A search through films that contain cadmium for a given ionisation energy

This search aims to find which of 11 films that contain cadmium reaches an ionisation energy of 5.41 eV, to within 0.09 eV. The calculations use r2SCAN in the unnamed plane-wave code, one crystal after another.

Each candidate's mean nearest-neighbour distance has been calculated before, and those values are collected below.

| candidate | crystal structure | film | mean nearest-neighbour distance (Å) |
|---|---|---|---|
| Mg2Cd3Te3Se2(010) | Cm | 4.5 Å | 2.6040 |
| MgZn2Cd3O6(10-10) | P31m | 15.2 Å | 1.9964 |
| CdHg2Te2Se(11-20) | P3m1 | 6.9 Å | 2.7130 |
| CdS(11-20) | wurtzite | 6.3 Å | 2.4834 |
| GaCdSbSe(11-20) | R3m | 19.4 Å | 2.5502 |
| NaCdSb(010) | Pnma | 11.8 Å | 2.9591 |
| Zn2CdHg2Te5(010) | Imm2 | 8.9 Å | 2.6957 |
| V2Cd2O7(110) | C2/m | 16.6 Å | 1.7993 |
| Cd4PbS5(010) | C2/m | 3.9 Å | 2.4951 |
| Cd3SeS2(100) | Imm2 | 8.4 Å | 2.5081 |
| Cs4CdAsP(11-20) | R3m | 12.4 Å | 3.0678 |

Past results for films that contain cadmium suggest that a larger mean nearest-neighbour distance mostly comes with a lower ionisation energy. The search leans on that tendency when picking candidates.

1. First in line is GaCdSbSe(11-20), with a calculated ionisation energy of 5.11 eV.
2. The result falls short, which calls for a crystal with a smaller mean nearest-neighbour distance. The choice falls on CdS(11-20), at 2.4834 Å, and the calculation gives 6.31 eV.
3. That is too high, so the next candidate should have a larger mean nearest-neighbour distance: Cd3SeS2(100), with 2.5081 Å. It gives 6.17 eV.

The search closes here with nothing found. The results so far, read together with the rule that guided each choice, place the wanted mean nearest-neighbour distance between 2.5081 Å and 2.5502 Å. No candidate left to try lies in that range, and the closest any result came was GaCdSbSe(11-20)'s 5.11 eV.